The thickness of a film with (11-20) faces at which the mean nearest-neighbour distance of Cd2PI (P3m1) reaches 2.557 Å, within 0.002 Å, is sought here by calculations with PBEsol in VASP. The settings considered here are restricted to 4.3, 6.5, 8.7 and 10.9 Å.

At 10.9 Å, a value of 2.568 Å is obtained. Since the result at the outermost setting already exceeded the target, only settings on one side were left. The calculation was then repeated with 8.7 Å, which gave 2.564 Å.

Although the value moved toward the target, it did not reach it, and the search is continued at 6.5 Å, which gives 2.557 Å. This lies within the tolerance, and the search was concluded after three runs.